Target: a density of 10.28 g/cm³ within 0.02 g/cm³ for Ta3N5 (Cmcm). Variable: biaxial strain in the (001) plane. Calculations: PET-MAD-S 1.6+D3(BJ), UPET. Given: calculations can be carried out at -3, -2, -1 and 0 % and at no intermediate or further setting.

Run 1 (0 %): 10.04 g/cm³. It is known that stretching a crystal usually lowers its density. With the value too low, the search moves to −2 %, which gives 10.29 g/cm³. This is within the tolerance, and the search ends. For exactly 10.28 g/cm³, interpolation between runs points to about −1.92 %.